**Picking one of the crystals of space group F-43m by its minimum direct gap**

We have 10 crystals of space group F-43m. We want one with a minimum direct gap of 0.6 eV, give or take 0.1 eV. Each candidate is calculated in turn, using r2SCAN in VASP. Keep in mind where the structures come from. They were relaxed earlier with PBEsol. To guide the choice, we use the mean atomic mass. It is known for all candidates, as listed below.

```
candidate   mean atomic mass (u)
GeSnO4                      42.6
TiMnRhGe                    69.6
CaScPbBiO6                  59.7
SrCaZrTiO6                  36.3
MgGa4CdO8                   38.8
ZnGa4CdO8                   41.8
KNaGeF6                     27.6
KCaNbPbO6                   47.5
SrSeO4                      38.4
ReTeS                      115.3
```

Among crystals of space group F-43m, a higher mean atomic mass mostly goes with a smaller minimum direct gap. This guides our choice.

We start with GeSnO4. The result is 2.7 eV.

Above the target, so the next candidate should have a higher mean atomic mass. TiMnRhGe, at 69.6 u, gives 0.6 eV.

We have found the crystal we were looking for. The search is over.